Screening crystals that contain magnesium for a target elastic constant C44

We have 11 crystals that contain magnesium and want one whose elastic constant C44 is 28.56 GPa, give or take 5.00 GPa. The elastic constant C44 is calculated with VASP at the PBEsol level, one crystal at a time. Before we begin, it helps to look at the volume per atom of each candidate, known from earlier calculations.

| candidate | volume per atom (Å³) |
|---|---|
| CaMgFeH6 (F-43m) | 8.14 |
| Mg4SiPbO8 (F-43m) | 10.76 |
| Y3MgN (Pm-3m) | 22.41 |
| Mg3Ag2S4 (P-43m) | 21.76 |
| MgGeN2 (I-42d) | 11.76 |
| MgAl2GeN4 (I-4) | 11.06 |
| MgSnN2 (R-3m) | 11.22 |
| Mg2AgPt (P4/mmm) | 16.54 |
| Y3Mg2In (P-3m1) | 25.98 |
| Mg4CdS5 (I-4m2) | 22.96 |
| MgCd2Se3 (P3m1) | 27.53 |

Earlier results for crystals that contain magnesium show that those with a larger volume per atom mostly have a lower elastic constant C44. We use this to guide our choice.

1. The search starts with MgAl2GeN4, for which we obtain 150.60 GPa.
2. Too high. Following the rule of thumb, we move to a larger volume per atom and try Y3Mg2In (25.98 Å³), which gives 25.67 GPa.

The result is near enough to 28.56 GPa, and this crystal is the one we wanted.